Among 15 crystals that contain nitrogen, we look for one whose band gap equals 2.69 eV within 0.20 eV. VASP calculates the band gap at the PBE0 level for one candidate at a time. Before these runs, PBE relaxes each crystal structure. Below, the table shows the mean atomic mass already available for all candidates.

| candidate | mean atomic mass (u) |
|---|---|
| Si3Ge3N8 (R-3m) | 29.59 |
| ScAlInN3 (P3m1) | 38.13 |
| AlGaInN3 (P3m1) | 42.26 |
| B2PN (P-4m2) | 16.65 |
| Al5BN6 (R3) | 19.15 |
| ScN (rock salt) | 29.48 |
| GaN (rock salt) | 41.87 |
| Al5GaN6 (R3) | 24.06 |
| Si3N4 (I-43d) | 20.04 |
| Sc3AlIn2N6 (C2/m) | 39.63 |
| Al5InN6 (R3) | 27.81 |
| YAl2InN4 (P3m1) | 39.21 |
| TiSiN2O (Cm) | 23.99 |
| In2PN (P-4m2) | 68.66 |
| ScIn3N4 (P-43m) | 55.68 |

For crystals that contain nitrogen, earlier results link a higher mean atomic mass to a smaller band gap in most cases, and the search follows this trend.

The first candidate is Sc3AlIn2N6, with a band gap of 3.57 eV. That is too high, so the next candidate has a higher mean atomic mass: AlGaInN3, at 42.26 u. It gives 2.62 eV. This crystal meets the target of 2.69 eV, so the search ends after two runs.